**The pressure at which HfS2 (CdI2 type) attains a chosen band gap**

Using VASP 6.6.1 with MN12-SX, we looked for the pressure at which HfS2 (CdI2 type) attains a band gap of 1.2 eV, accepting results within 0.1 eV. We used structures that had previously been relaxed with HSE06+D3. Runs are available at 0, 2, 4 and 8 GPa and at no other settings.

A first run at 0 GPa returns 2.1 eV. Because the first run was already at a limit of the range and came out too high, the remaining choices all fall on one side. 2 GPa was next in line and produced 1.8 eV.

The direction was right, but the step was too small. A run at 8 GPa gives 1.2 eV. This is within the tolerance of the target value, so the search ends here after three runs.